Of 12 crystals of space group Cm that contain boron, I want the one whose formation energy is -0.1915 eV/atom, within 0.0200 eV/atom. Calculations with PBE in VASP 6.6.1 are done for one candidate at a time. Earlier calculations already give the volume per atom for every candidate. These values are collected in the following table.

| candidate | volume per atom (Å³) |
|---|---|
| Ni2PdRh11B6 | 11.50 |
| NiPt6B3 | 12.58 |
| Sc3FeBC3 | 11.61 |
| In2B2SbN3 | 16.34 |
| AlGaInBSb4 | 28.42 |
| Sc4InB2N7 | 11.84 |
| Al3B5P4N4 | 12.06 |
| Ga2B3Sb2N3 | 13.58 |
| Ga2InBN4 | 11.13 |
| In3BAs2P2 | 23.50 |
| V6Mn2Fe9B5 | 10.31 |
| In4B3P7 | 19.02 |

For crystals of space group Cm that contain boron, those whose volume per atom is larger have mostly had a formation energy that is higher as well, according to earlier results. That guides which candidate comes next.

Ga2B3Sb2N3 is calculated first and gives 0.0600 eV/atom. The result is above the target. I turn to a crystal with a smaller volume per atom, Ga2InBN4 (11.13 Å³), which gives -0.1783 eV/atom. So this is the crystal that fits the target of -0.1915 eV/atom. The search ends after two runs.